**Among crystals of three elements, a crystal with a given volume per atom**

Among 11 crystals of three elements, the aim is to find one with a volume per atom of 14.110 Å³, within 0.500 Å³, by calculating the volume per atom with PET-OMAD-S in UPET 0.3.1 for one candidate after another.

Each candidate's mean atomic mass is known beforehand and appears in the table below.

| candidate | structure | mean atomic mass (u) |
|---|---|---|
| GaCo2As | P2_1 | 66 |
| Sc3GaN4 | P-43m | 33 |
| LiAsSe2 | P4/mmm | 60 |
| ZrTaC2 | Pmm2 | 74 |
| LuInAu2 | Heusler | 171 |
| SrCd2As2 | P-3m1 | 92 |
| W2TeO9 | Cmmm | 53 |
| B3Sb2N5 | R3m | 35 |
| YSc4N5 | I4/m | 34 |
| Si7Ge4C3 | Imm2 | 37 |
| In4Sb3P | P-43m | 107 |

Earlier results for crystals of three elements show that those with a higher mean atomic mass mostly have a larger volume per atom, which guides the choice among these candidates.

To begin with, GaCo2As is calculated and yields 12.087 Å³. That is too low, so a crystal with a higher mean atomic mass comes next: ZrTaC2, whose mean atomic mass is 74 u. It gives 12.186 Å³. Too low a result calls for a higher mean atomic mass, and SrCd2As2, with 92 u, gives 25.034 Å³. The search ends here without a suitable crystal. Its guiding rule, applied to the results obtained so far, points to a mean atomic mass between 74 u and 92 u, yet no remaining candidate lies in this interval. Closest was ZrTaC2, with 12.186 Å³.